There are 13 crystals of space group C2/m to choose from, and the target is a formation energy of -2.981 eV/atom, within 0.080 eV/atom. Each candidate gets its own r2SCAN calculation in VASP 6.6.1. For every candidate, the volume per atom is known from previous calculations:

```json
[
  {"candidate": "Sn3Te2Se", "volume per atom (Å³)": 30.582},
  {"candidate": "YCu3Au2O6", "volume per atom (Å³)": 14.965},
  {"candidate": "Pb4TeSe2S", "volume per atom (Å³)": 30.004},
  {"candidate": "Hf2SiGeO8", "volume per atom (Å³)": 10.477},
  {"candidate": "Pb10SeS9", "volume per atom (Å³)": 26.930},
  {"candidate": "Sc2FeRuO6", "volume per atom (Å³)": 11.927},
  {"candidate": "HfMo2N3", "volume per atom (Å³)": 10.608},
  {"candidate": "NbCuO3", "volume per atom (Å³)": 13.727},
  {"candidate": "ZrTi2SnS8", "volume per atom (Å³)": 21.913},
  {"candidate": "Ni2Pt2W", "volume per atom (Å³)": 13.442},
  {"candidate": "Hf3N4", "volume per atom (Å³)": 13.009},
  {"candidate": "Au2P3", "volume per atom (Å³)": 19.157},
  {"candidate": "Ta2Nb3P5", "volume per atom (Å³)": 16.341}
]
```

Previous results offer a hint for crystals of space group C2/m: where the volume per atom is larger, the formation energy is mostly higher too.

Starting with Pb4TeSe2S, the calculation gives -0.618 eV/atom. Too high, then. Next is HfMo2N3, whose volume per atom of 10.608 Å³ is smaller, and it yields -0.892 eV/atom. Since the value is above the target, Hf2SiGeO8 follows, its volume per atom of 10.477 Å³ being smaller. It returns -3.014 eV/atom. That matches the target of -2.981 eV/atom, so this crystal is the one sought.